PBE calculations in SIESTA 5.4.2 locate the share of S replaced by Se that gives ZrHf2S6 (single layer) a band gap of 0.67 eV, within 0.03 eV. Before these runs, PBEsol relaxes each crystal structure. The setup permits calculations at 0, 16.7, 58.3, 91.7 and 100 % and at no other settings.

The first run, at 0 %, gives 1.10 eV.
The search opens at the extreme end of the range, and the result there is too high. That leaves settings on one side only. We run 58.3 % next and obtain 0.68 eV.
That meets the target of 0.67 eV within the tolerance, and the search stops.